# Finding the strain along [001] under uniaxial stress that gives SiGeSn2O8 (Cmmm) a chosen minimum direct gap

At which strain along [001] under uniaxial stress does the minimum direct gap of SiGeSn2O8 (Cmmm) reach 3.433 eV, to within 0.020 eV? Calculations with HSE06@PBE in GPAW 26.7.0 are used to find out. Before these calculations, the structures were relaxed with PBEsol. A run may be requested at -2.4, -1.2, 0, +1.2 and +2.4 %, but not at any other setting.

We begin at 0 %, which gives 3.283 eV.

This is below the target. With only one result, the direction is not yet known, so a second run at -2.4 % is needed. It yields 3.440 eV.

The value lies inside the tolerance, so the search finishes with two runs.